For MgCd2S3 (P6_3mc), we search for the biaxial strain in the (10-10) plane that gives a mean nearest-neighbour distance of 2.4887 Å within 0.0010 Å. The runs use LDA in CP2K 2026.2. Calculations are available only at -1, 0, +1 and +2 %.

The first run, at 0 %, gives 2.4809 Å. Because stretching a crystal usually moves its atoms apart, a result that is too low points to +1 %. That setting gives 2.4863 Å.

The change was in the right direction but too small. We go further, to +2 %, and obtain 2.4915 Å. No setting meets the tolerance. The target of 2.4887 Å lies between the results for +1 % and +2 %, two neighbouring settings. The closer one is +1 %, with 2.4863 Å. A straight line between the two results reaches the target near +1.5 %.